### A screen of films with (11-20) faces that contain arsenic for a chosen ionisation energy

Among 11 films with (11-20) faces that contain arsenic, we look for an ionisation energy of 5.660 eV, allowing a tolerance of 0.030 eV. The ionisation energy is computed with HSE06 in VASP, one candidate at a time. All structures used here were relaxed beforehand with PBEsol. As a starting point, the table below gives the band gap of each candidate, taken from earlier calculations.

\begin{tabular}{lrrr}
\hline
candidate & crystal structure & film & band gap (eV) \\
\hline
Al5Sb3As2(11-20) & – & 11 Å, As at the surface & 1.9 \\
In4AsP3(11-20) & – & 10 Å, As at the surface & 1.6 \\
InAs(11-20) & wurtzite & 12.9 Å & 1.4 \\
AlIn2Sb2As(11-20) & P3m1 & 6.6 Å & 0.7 \\
CaLiGaAs2(11-20) & P3m1 & 8.3 Å & 1.3 \\
Al2GaSbAs2(11-20) & P3m1 & 8.3 Å & 1.5 \\
Ga4SbAsN2(11-20) & – & 7 Å, Sb at the surface & 1.2 \\
AlGa2As3(11-20) & P3m1 & 4.0 Å & 2.4 \\
AlInAs2(11-20) & R3m & 4.2 Å & 2.4 \\
B3BiSbAs(11-20) & P3m1 & 3.7 Å & 1.7 \\
Ga3SbAs2(11-20) & P3m1 & 8.2 Å & 1.4 \\
\hline
\end{tabular}

For films with (11-20) faces that contain arsenic, earlier results indicate that the ionisation energy is mostly higher when the band gap is larger. The search makes use of this. We start with AlIn2Sb2As(11-20), which gives 5.176 eV. The result lies below the target. Moving to a larger band gap, we calculate InAs(11-20) (band gap 1.4 eV) and find 5.344 eV. With the result below the target, we continue with Al5Sb3As2(11-20), whose band gap is larger at 1.9 eV. It gives 5.652 eV. The search thus ends with this crystal, which meets the target within the tolerance.